Our goal is to find, among 11 crystals of space group R-3m that contain nitrogen, a crystal with a basal-plane phonon-limited resistivity at 300 K of 20.9 μΩ cm, to within 0.7 μΩ cm. The basal-plane phonon-limited resistivity at 300 K is calculated with PBEsol in the unnamed plane-wave code, one candidate at a time.

From earlier calculations, we already know the Fermi velocity of each candidate:

```
candidate,mean Fermi velocity (×10⁵ m/s)
Al2PN,8.2
ScTiN2,6.0
ScZrN2,8.1
HfTiN2,6.7
ScHfN2,8.7
ZrHfN2,8.8
Ti2AlN,3.3
Mg2InN,5.5
Zr2AlN,4.6
Nb2AlN,2.6
Hf2CN,9.0
```

Earlier results for crystals of space group R-3m that contain nitrogen show that those with a higher Fermi velocity mostly have a lower basal-plane phonon-limited resistivity at 300 K, and we use this to guide the choice.

1. First up is HfTiN2, with a basal-plane phonon-limited resistivity at 300 K of 16.3 μΩ cm.
2. With the value below the target, ScTiN2 is tried next for its lower Fermi velocity of 6.0 ×10⁵ m/s. The result is 13.5 μΩ cm.
3. That went the wrong way: ScTiN2 took us away from the target. The Fermi velocity is only a rough guide. As the result falls short of the target, Zr2AlN, with a lower Fermi velocity of 4.6 ×10⁵ m/s, is calculated next and gives 26.8 μΩ cm.
4. From the last two results, a straight line says we need a Fermi velocity of roughly 5.2 ×10⁵ m/s. Among the remaining crystals, Mg2InN is nearest with 5.5 ×10⁵ m/s. Its result is 20.7 μΩ cm.

So this crystal is the one we wanted, and we are done.